# Setting the electron affinity of SnSe (single layer) by varying the biaxial strain in its plane

Using PBE in GPAW, we search for the biaxial strain in its plane at which the electron affinity of SnSe (single layer) equals 3.420 eV, give or take 0.007 eV. Calculations are available only at -0.75, 0, +0.75 and +1.5 %, so the answer has to be one of these settings.

The search opens with a run at 0 %, which gives 3.468 eV.
This is too high, and a single run does not tell us which way to move, so a second run is made at +0.75 %. It gives 3.512 eV.
A linear estimate based on the last two results gives about -0.82 %. The closest setting available is -0.75 %, and there the result is 3.422 eV.
This lies within the tolerance, so 3.420 eV counts as reached after three runs in total.

For reference, the table below gathers all the runs, in the order in which they were made.

| strain (%) | electron affinity (eV) |
|---|---|
| 0 | 3.468 |
| 0.75 | 3.512 |
| -0.75 | 3.422 |